Selecting one of the crystals that contain arsenic by its density

Out of 15 crystals that contain arsenic, I want one whose density comes to 5.69 g/cm³ within 0.07 g/cm³. The calculations use PBEsol in VASP 6.6.1, and I do them for one candidate at a time. Known values of the mean atomic mass for all candidates:

\begin{tabular}{lr}
\hline
candidate & mean atomic mass (u) \\
\hline
AlGaIn2AsN3 (Amm2) & 55 \\
ScInAs4N6 (P3m1) & 45 \\
MgHgAsBr (R3m) & 95 \\
Ga3InSbAs3 (Amm2) & 84 \\
SrCdAsCl (Pmm2) & 78 \\
Al2BiAs (P3m1) & 84 \\
Ga3In3As5P (Pmm2) & 80 \\
GaIn5Sb5As (Cm) & 111 \\
Al2Ga3InAs6 (P31m) & 69 \\
AlGa2BAs4 (P3m1) & 60 \\
AuAsF4 (Pmn2\_1) & 58 \\
Al3As2N (Cmc2\_1) & 41 \\
La2GaPt2As (Imm2) & 135 \\
GaB2AsN2 (P3m1) & 32 \\
SnPbAs2 (R3m) & 119 \\
\hline
\end{tabular}

I picked the candidate using earlier results for crystals that contain arsenic, where the density is mostly higher when the mean atomic mass is higher. Starting with SrCdAsCl, I obtain a density of 4.99 g/cm³. The value lies below the target, which points to a higher mean atomic mass. The next candidate is MgHgAsBr, with 95 u, and it yields 5.26 g/cm³. A linear estimate from the last two results points to a mean atomic mass near 122 u. The closest remaining crystal is SnPbAs2, at 119 u, which gives 6.68 g/cm³. The straight line through the last two results meets the target near a mean atomic mass of 102 u, so I ran GaIn5Sb5As, whose mean atomic mass of 111 u is the closest left. It gives 5.65 g/cm³. The answer is GaIn5Sb5As, at 5.65 g/cm³, found in four runs.